The question is at which strain along [1-100] under uniaxial stress the uniaxial stress of AlGa2AsP2 (P3m1) reaches -1.726 GPa, within 0.200 GPa. I answered it with GFN1-xTB calculations in tblite. The runs are limited to -2, -1, +1 and +2 %.

I started at +1 %. That gives 0.904 GPa. Right now the value is too high. Since more stretching needs more tensile stress, I moved to -1 %. The value there is -0.891 GPa.

Drawing a straight line through the last two points puts the target near -1.9 %. The nearest setting I can use is -2 %. It gives -1.841 GPa. That result meets the target within the tolerance. No further runs are needed.

Below are all the runs I just described, in the order they were made.

```
strain (%)  uniaxial stress (GPa)
1                           0.904
-1                         -0.891
-2                         -1.841
```